## Selecting from crystals of space group R-3 by band gap

The question was which of 11 crystals of space group R-3 had a band gap of 7.037 eV, within 0.300 eV. The band gap was calculated for one candidate at a time with GLLB-SC in GPAW. These calculations were based on structures that had earlier been relaxed with r2SCAN.

The search made use of the mean atomic mass, known for every candidate, as listed in the following table.

```json
[
  {"candidate": "NaNbO3", "mean atomic mass (u)": 32.78},
  {"candidate": "Ba2BiSbO6", "mean atomic mass (u)": 70.14},
  {"candidate": "MgSiO3", "mean atomic mass (u)": 20.08},
  {"candidate": "MgSnSe3", "mean atomic mass (u)": 75.99},
  {"candidate": "CdSnF6", "mean atomic mass (u)": 43.14},
  {"candidate": "MgTiSe3", "mean atomic mass (u)": 61.82},
  {"candidate": "KTaO3", "mean atomic mass (u)": 53.61},
  {"candidate": "C", "mean atomic mass (u)": 12.01},
  {"candidate": "BaSnO3", "mean atomic mass (u)": 60.81},
  {"candidate": "MgSiSe3", "mean atomic mass (u)": 57.86},
  {"candidate": "ZnSnO3", "mean atomic mass (u)": 46.42}
]
```

In selecting candidates, I relied on the trend found earlier for crystals of space group R-3: those with a higher mean atomic mass mostly showed a smaller band gap.

The first candidate was MgSnSe3, whose band gap came out as 1.088 eV.

This was too low, so a crystal with a lower mean atomic mass was tried next: NaNbO3, with a mean atomic mass of 32.78 u. It gave 6.754 eV.

With 6.754 eV, NaNbO3 met the target, and the search ended after two runs.